To locate the biaxial strain in the (0001) plane giving a density of 7.576 g/cm³ (within 0.030 g/cm³) for WMoSe2S2 (P3m1), a series of PET-MAD-S 1.6+D3(BJ) calculations was run in UPET. The grid of settings comprised -4.5, -3, -1.5 and 0 % only.

The search began at 0 %, where the value was 7.237 g/cm³. The run so far had given a value that was too low. The next setting, -1.5 %, was taken on the side indicated because stretching a crystal usually lowers its density. It yielded 7.419 g/cm³.

The straight line through the previous two runs crossed the target at about -2.8 %. At -3 %, the setting nearest to this, the value was 7.595 g/cm³. The result met the target of 7.576 g/cm³ within the tolerance, so no further runs were made.